This page tracks a search among 14 crystals of space group P3m1. The goal is a density of 4.5 g/cm³, give or take 0.3 g/cm³. Candidates are calculated one by one with PBE in the unnamed plane-wave code.

We list the mean atomic mass of each candidate, which is already known.

\begin{tabular}{lr}
\hline
candidate & mean atomic mass (u) \\
\hline
Hg6TeSe5 & 144 \\
Si3Ge & 39 \\
TaW3CN3 & 98 \\
Ba2Ti3PbO9 & 51 \\
ZrTi2Mo3N6 & 47 \\
Sr3SiSe & 74 \\
Al6Sb2As3P & 55 \\
CoPtSi & 94 \\
CsAu3SbCl & 147 \\
Mg3SeS2 & 36 \\
Si2SnPb5 & 151 \\
Si8Ge3Sn2C3 & 45 \\
VSi3C4 & 23 \\
AlIn2N3 & 50 \\
\hline
\end{tabular}

Among crystals of space group P3m1, a higher mean atomic mass mostly goes with a higher density. This comes from earlier results. It helps us pick the next candidate. The search begins with Si3Ge, which gives 3.1 g/cm³. The value falls short. Al6Sb2As3P has a higher mean atomic mass, namely 55 u. We calculate it and get 4.6 g/cm³. The result is close enough to the target. So this crystal is the one we wanted.